For NbMo3S8 (Pmm2), the question is which biaxial strain in the (010) plane gives a density of 4.84 g/cm³ within 0.02 g/cm³. It is answered with PBE+D3(BJ) calculations, run in VASP. The choice is limited to -2.4, -1.2, 0, +1.2 and +2.4 %, since these are the only settings at which runs can be made.

The search starts at +1.2 %, with a result of 4.94 g/cm³. Here the value is too high, and stretching a crystal usually lowers its density. This points to +2.4 % as the next setting, which yields 4.83 g/cm³. The result lies within the tolerance, and the search stops here. Between the runs, the value would equal 4.84 g/cm³ at roughly +2.29 %.